# Pressure as a handle on the lattice parameter c of TiSiO4 (P-3m1)

What we want is the pressure at which TiSiO4 (P-3m1) has a lattice parameter c of 9.06 Å, give or take 0.01 Å. To find it, we run rigid-ion Morse calculations in LAMMPS 22 Jul 2025. Here the choice is fixed in advance: a run is possible at 0, 2, 4, 6 and 8 GPa and at no other setting.

First we try 0 GPa, which gives 9.18 Å. Here is the reasoning. The value is too high, and pressure usually shortens the lattice parameters. Following that, we pick 2 GPa and get 9.14 Å.

Put a straight line through the last two results and it crosses the target around 6.0 GPa. The closest setting on offer is 6 GPa, which gives 9.06 Å. Here the result is inside the tolerance, and the search is done after three runs.